Target: a minimum direct gap of 2.217 eV (tolerance 0.010 eV) for ZnS (zinc blende), to be reached by adjusting the biaxial strain in the (001) plane. Method revPBE+D3(BJ), code PySCF. The structures used here come from an earlier relaxation with PBEsol. Runs are possible at -0.8, 0, +0.8 and +1.6 % only.

Run 1, at 0 %: 2.326 eV. Since one run cannot show the direction, and the value is above the target, the next run is at +1.6 %. It yields 2.190 eV. Next is +0.8 %, between 0 % and +1.6 %, whose results enclose the target. It gives 2.257 eV. Between the neighbouring settings +0.8 % and +1.6 % the result passes through 2.217 eV, yet neither is within tolerance. The nearer of the two is +1.6 %, giving 2.190 eV. The linear estimate for the target is about +1.28 %.